To settle which biaxial strain in the (0001) plane yields a strain normal to the plane of −1.461 % for YbMg2Bi2 (P-3m1), within 0.200 %, a series of PBE calculations was run in VASP 6.6.1. Because runs can only be performed at -2.4, -1.2, +1.2 and +2.4 %, the question comes down to choosing among these settings.

Starting at −1.2 %, the calculation returns 0.861 %. It is known that a crystal that is stretched in a plane usually gets thinner across it. Since the value found so far is too high, the search shifts accordingly to +2.4 %, where the result is −1.396 %. That is within the tolerance, so the search ends there, after two runs.